**Setting the density of ScGaN2 (R-3m) through the pressure**

Take ScGaN2 (R-3m). We change its pressure until the density is 5.77 g/cm³, within 0.02 g/cm³. The calculations are PET-OMat-S, done in UPET. Nothing between the listed points is computed. The available settings are 0, 4, 8 and 16 GPa.

We start at 0 GPa. The result is 5.55 g/cm³.

The value came out too low. What we know is that pressure raises the density. So 8 GPa is the sensible next step. It gives 5.77 g/cm³. That is close enough to the target. The search took two runs.